For HfSn4Se10 (P-3m1) I looked for the biaxial strain in the (0001) plane that gives a mean nearest-neighbour distance of 2.7161 Å, accepting a deviation of up to 0.0020 Å. The calculations were done with r2SCAN+D3(BJ) in VASP 6.6.1. I can run the calculation at -1.5, -0.75, 0, +0.75 and +1.5 % and at no other setting.

Starting point: 0 %, with a result of 2.7013 Å. Status: the value is too low. From physics, stretching a crystal usually moves its atoms apart. I therefore ran +0.75 % next, which returned 2.7090 Å. From the last two runs, a linear estimate points to about +1.44 %, so I chose +1.5 % as the nearest available setting. It gives 2.7167 Å. That is within tolerance, so I stopped there.

Below is a summary of each run mentioned so far, kept in the order they were made.

```
strain (%)  mean nearest-neighbour distance (Å)
0                                        2.7013
0.75                                     2.7090
1.5                                      2.7167
```